### Finding the strain along [010] under uniaxial stress that gives In2SiGeO7 (Cm) the minimum direct gap we want

Which strain along [010] under uniaxial stress gives In2SiGeO7 (Cm) a minimum direct gap of 2.381 eV, to within 0.005 eV? We find out by calculating with LDA in CP2K 2026.2. We don't relax the structures in these runs. That step uses PBEsol, a different method, and happens first. The runs are limited to -2, -1, 0, +1 and +2 %, and nothing in between.

The first run, at 0 %, gives 2.338 eV.
That is too low, and one run doesn't tell us which way to go, so we try -1 % next, which gives 2.363 eV.
Fitting a straight line to the last two results, we land at roughly -1.7 %. The closest setting is -2 %, and there we get 2.383 eV.
That is within the tolerance, so we stop here after three runs.